**Picking out one of the point defects in crystals that contain nitrogen by its maximum gap near the Fermi level**

Which of these 9 point defects in crystals that contain nitrogen has a maximum gap near the Fermi level of 2.10 eV, within 0.08 eV? We find out by calculating maximum gap near the Fermi level for one candidate after another with PBE+D3(BJ) in VASP. The table below collects the change in volume per atom of the candidates, as found in earlier calculations.

```
candidate,crystal structure,defect,change in volume (%)
Al3NO3,R-3m,"Ge-doped, cell of 28 atoms",7.635
ZnSiN2,R3m,"Ga-doped, cell of 28 atoms",0.576
Ge3N4,P6_3/m,"O-doped, cell of 28 atoms",2.050
ZrTiI2N2,Pmm2,"Se-doped, cell of 24 atoms",-1.294
ZrNCl,R-3m,"S-doped, cell of 24 atoms",-0.472
AsPN2F4,Cm,"C-doped, cell of 24 atoms",1.324
ScB3N4,Imm2,8.33% Si,-0.906
BN,I-4m2,"12.5% Si, −2% biaxial strain in the (001) plane",4.466
Si3N4,P6_3/m,12.5% C,2.580
```

For point defects in crystals that contain nitrogen, a larger change in volume per atom has mostly gone with a larger maximum gap near the Fermi level in earlier results, so that's a useful guide here.

1. First up is Ga-doped ZnSiN2: 0.85 eV.
2. Too low. Next is BN with 12.5% Si, whose change in volume per atom is larger at 4.466 %, and it gives 3.43 eV.
3. From a straight line through the last two results, the target sits at about 2.461 % in change in volume per atom. Nearest of the remaining candidates is Si3N4 with 12.5% C (2.580 %), which gives 2.53 eV.
4. A straight line through the last two results puts the target at a change in volume per atom of about 1.679 %. The closest remaining candidate is C-doped AsPN2F4, at 1.324 %, and it gives 2.07 eV.

So this is the crystal we were looking for.